**Identifying, among crystals of the NiAs type, a crystal with the required lattice parameter a**

The question is which of 13 crystals of the NiAs type has a lattice parameter a of 2.500 Å, to within 0.050 Å. The lattice parameter a is calculated for one candidate at a time with GPAW 26.7.0 at the MS2 level.

Each candidate's mean atomic mass is known from the outset and appears in the table that follows.

```
candidate  mean atomic mass (u)
SiGe                       50.4
AlAs                       51.0
PdTe                      117.0
NbS                        62.5
WC                         97.9
CdTe                      120.0
HfC                        95.3
BP                         20.9
AuSn                      157.8
MgTe                       76.0
BN                         12.4
GaP                        50.3
MoP                        63.5
```

Among crystals of the NiAs type, a higher mean atomic mass has generally gone together with a larger lattice parameter a in earlier results. The search makes use of this.

First in line is MoP, with a calculated lattice parameter a of 3.211 Å.

As the result exceeds the target, the next candidate should have a lower mean atomic mass. BP, with 20.9 u, yields 3.055 Å.

To lower the result, a candidate with a lower mean atomic mass is needed, and BN (12.4 u) is calculated next, giving 2.481 Å.

The result agrees with the target of 2.500 Å to within the tolerance, so this crystal is the one required.